Finding the biaxial strain in the (0001) plane that gives GaBPN (P-6m2) the right mean nearest-neighbour distance

The aim here is to find the biaxial strain in the (0001) plane at which the mean nearest-neighbour distance of GaBPN (P-6m2) reaches 1.895 Å, within 0.004 Å. Calculations with PBE+D3(BJ) in Quantum ESPRESSO provide the answer. Runs are available at -2.4, -1.2, 0, +1.2 and +2.4 % and at no other settings.

To begin with, a run at −1.2 % gives 1.826 Å. So far the result is too low. Physics offers a guide here: stretching a crystal usually moves its atoms apart. Following that hint, the next run uses +1.2 % and yields 1.870 Å. A linear estimate from the last two runs points to roughly +2.6 %, so the next run uses the nearest available setting, +2.4 %, and yields 1.892 Å. This is within the tolerance of the target value, so no further runs are needed.